We want to find the thickness of a film with (001) faces at which Mg2ZnO3 (Immm) has a band gap of 1.457 eV, give or take 0.020 eV. The runs use PBE in Quantum ESPRESSO. The set of settings that can be run is fixed to 4.5, 9.1, 13.6 and 18.1 Å.

At 18.1 Å, the first calculation comes out at 1.495 eV. With the first run at the end of the range already too high, every remaining candidate lies on one side. The workflow picks 9.1 Å and obtains 1.354 eV.

With the target bracketed by 9.1 Å and 18.1 Å, we pick 13.6 Å from the range between them and obtain 1.445 eV. This meets the target within the tolerance. The search took three runs in total.